Goal: find the strain along [010] under uniaxial stress at which Ti3MoSi4 (Pm) has a density of states near the Fermi level of 0.67 states/eV per atom, within 0.01 states/eV per atom. We use PBE calculations in GPAW. Values are available at 0, +1, +2 and +3 %. Other settings have no entries.

Run 1 is at 0 %. The result is 0.61 states/eV per atom. At the end setting of the first run, the value was too low. So the search can only move one way. +1 % comes next, with a result of 0.64 states/eV per atom. A linear estimate places the target at about +2.0 %. So the next run is at +2 %, which gives 0.67 states/eV per atom. That is within the tolerance. In total the search took three runs.